r2SCAN calculations in the unnamed code are used to find the share of Hf replaced by Zr at which Hf3AlN (Cmcm) has a formation energy of -1.1056 eV/atom, to within 0.0030 eV/atom. The available settings are 0, 33.3, 66.7, 83.3 and 100 %, and no runs can be made at other values.

The first run, at 66.7 %, gives -1.0843 eV/atom.

Too high. One run does not show which way to go, so a second run is made at 100 %: -1.1052 eV/atom.

This meets the target within the tolerance, and no further runs are needed.